At which biaxial strain in the (0001) plane does the band gap of ScAlGaInO6 (R3) come to 3.17 eV, within 0.01 eV? This is answered with calculations using PBEsol in Quantum ESPRESSO 7.5. At settings other than -2.25, -1.5, -0.75 and 0 %, no runs could be done.

At 0 %, the first calculation gives 3.11 eV. With the first run at the limit of the range and its value too low, only the settings on the far side were left to try. -1.5 % came next and gave 3.21 eV.

A linear estimate based on the last two runs points to about -0.90 %. We therefore run at -0.75 %, the closest available setting, and obtain 3.17 eV. The result lies close enough to 3.17 eV to count as a match, and the search stopped here.